Which of 16 crystals that contain oxygen has a shear modulus of 72.3 GPa, within 3.0 GPa? Candidates are calculated one at a time with PET-OMat-S+D3(BJ) in UPET.

The table below lists the volume per atom of each candidate, taken from earlier calculations.

| candidate | volume per atom (Å³) |
|---|---|
| ZrWMoO8 (P3m1) | 16.91 |
| NbGaO4 (I-4m2) | 12.56 |
| Ti3VO8 (Cm) | 12.00 |
| Mg3ZnO4 (P4/mmm) | 9.51 |
| BaO (rock salt) | 21.60 |
| NiO2 (Fd-3m) | 10.02 |
| CdO (zinc blende) | 16.71 |
| Y2VInO7 (Cm) | 15.66 |
| PbO (P4/nmm) | 20.09 |
| Ge2N2O (Cmc2_1) | 13.80 |
| SnPbO2 (P4mm) | 18.44 |
| HfO2 (P4_2/nmc) | 11.03 |
| La2O3 (P-3m1) | 16.20 |
| Li3NbO4 (Pnma) | 11.46 |
| Li2WSnO6 (R3) | 10.60 |
| Na2MoSnO6 (R-3) | 11.79 |

Earlier results for crystals that contain oxygen show that those with a larger volume per atom mostly have a lower shear modulus. This was used to guide the choice.

Starting with Ge2N2O, the calculated shear modulus is 59.4 GPa.

Because the result is too low, Ti3VO8 is calculated next, as its volume per atom of 12.00 Å³ is smaller. It gives 57.8 GPa.

The value for Ti3VO8 is further from the target than expected from its volume per atom, which shows that volume per atom is not all that counts. Because the result is too low, Mg3ZnO4 is calculated next, as its volume per atom of 9.51 Å³ is smaller. It gives 109.7 GPa.

From the last two results, a linear estimate gives roughly 11.30 Å³ for the volume per atom. The candidate left that comes nearest is Li3NbO4 (11.46 Å³). It gives 25.5 GPa.

A straight line through the last two results puts the target at a volume per atom of about 10.38 Å³. Of the crystals left, Li2WSnO6 comes nearest, at 10.60 Å³, and gives 84.0 GPa.

A straight line through the last two results puts the target at a volume per atom of about 10.77 Å³. Of the candidates left, HfO2 comes nearest, with 11.03 Å³, and it gives 71.8 GPa.

With this result the search is complete: this crystal is the one required.